The question is which biaxial strain in the (0001) plane brings the volume per atom of CuScO2 (R-3m) to 13.355 Å³ within 0.050 Å³. It is answered by runs with rigid-ion Morse in LAMMPS. Runs are possible only at 0, +1.5, +3 and +4.5 %.

The first run is at 0 % and gives 12.723 Å³. So far the value is too low. It is known that stretching a crystal usually gives it more volume. This points to +3 % as the next setting. The result is 13.374 Å³.

This matches the target of 13.355 Å³ within the tolerance. The search stops here. Interpolated between the runs, the setting for exactly 13.355 Å³ is about +2.91 %.